We look for the pressure at which CdSnO2 (P4mm) has a band gap of 0.33 eV. A deviation of up to 0.01 eV is accepted. Each run is a rev-vdW-DF2 calculation with VASP 6.6.1. The list of possible settings is fixed: 0, 1, 2 and 3 GPa. Runs at other settings are not possible.

Starting point: 0 GPa. This gives 0.59 eV.

The opening run used one end of the settings. Its value is above what we want. Only the settings on one side can help now. With 2 GPa, the result is 0.39 eV.

Drawing a straight line through the last two results gives about 2.6 GPa. The next run is at 3 GPa, the nearest option. The result is 0.33 eV.

That is close enough to 0.33 eV. We stop after three runs.